This search determined the strain along [001] under uniaxial stress at which the uniaxial stress of Ta2Nb4CN2 (C2) equalled −2.78 GPa within 0.30 GPa, using PET-OMat-S in UPET 0.3.1. The available settings were limited to -1, -0.5, +0.5 and +1 %, and no runs were made at other values.

The run at +1 % came first and gave 2.50 GPa.

+0.5 % was tried next and gave 1.26 GPa. It had been chosen because the value was too high and because more stretching needs more tensile stress.

The straight line through the two most recent results crossed the target near −1.13 %. At −1 %, the nearest available setting, the result was −2.63 GPa.

The result lay within the tolerance around the target of −2.78 GPa, so no further run was made.